The goal is to find the pressure at which the density of Sr2HfSnO6 (C2/m) comes to 7.058 g/cm³, give or take 0.010 g/cm³. The tool for this is MACE-MPA-0, run in MACE. The calculations could be run only at 0, 1.5, 3 and 4.5 GPa.

We start at 0 GPa. The result is 6.855 g/cm³. The result is too low. Basic physics says that pressure raises the density. This makes 1.5 GPa the sensible next setting. It returns 6.923 g/cm³. Drawing a straight line through the last two results points to about 4.5 GPa. The closest setting we can use is 4.5 GPa. It gives 7.052 g/cm³. That does it. The run at 4.5 GPa gives 7.052 g/cm³, and the target is reached after three runs.